Using CHGNet 0.3.0 in the chgnet package, we calculate the density of 11 crystals that contain oxygen one by one until we find a value within 0.200 g/cm³ of 5.743 g/cm³. We already have the mean atomic mass for all candidates, as listed here.

| candidate | structure | mean atomic mass (u) |
|---|---|---|
| La2YAlO6 | R-3 | 49.0 |
| Li4Mn3FeAs4O16 | Pm | 28.7 |
| ZnP2O6 | Cc | 24.8 |
| Gd2O3 | P-3m1 | 72.5 |
| CoCu3Pt4O8 | R-3m | 72.4 |
| Li8CoO6 | P6_3cm | 14.0 |
| ZrTi2PbO6 | R32 | 49.0 |
| Fe2PbO4 | Ama2 | 54.7 |
| MgHgW2O8 | P2 | 60.0 |
| YTi4Cu3O12 | Im-3 | 33.1 |
| Mg2ZnO3 | P-3m1 | 27.0 |

For crystals that contain oxygen, previous results indicate that the density mostly rises with the mean atomic mass: a higher mean atomic mass tends to mean a higher density. The choice of candidate follows this trend.

The first candidate is CoCu3Pt4O8, and its density comes out at 10.641 g/cm³. To bring the value down toward the target, we try a lower mean atomic mass. ZnP2O6, at 24.8 u, gives 2.936 g/cm³. The result falls short, so we pick Fe2PbO4, with a higher mean atomic mass of 54.7 u. Its result is 5.473 g/cm³. The last two results, joined by a straight line, indicate a mean atomic mass of about 57.9 u. The next candidate is therefore MgHgW2O8, whose mean atomic mass of 60.0 u is closest, and the calculation gives 7.811 g/cm³. Where this leaves us: the wanted crystal should have a mean atomic mass no lower than 54.7 u and no higher than 60.0 u. No candidate left untried meets that condition, so the search is closed after four runs. The best result was 5.473 g/cm³, obtained for Fe2PbO4.